For GaSb (zinc blende), which pressure brings the minimum direct gap to 0.184 eV, give or take 0.030 eV? We find out by running LDA in PySCF. The crystal structures had been relaxed beforehand, using PBEsol. In this set of calculations, runs are possible at 2, 4, 6 and 8 GPa and nowhere in between.

At 6 GPa, the first result is 0.643 eV. That is too high, and one run cannot tell us which way to go, so we try 2 GPa next. It gives 0.201 eV. This lands close enough to 0.184 eV, and we stop.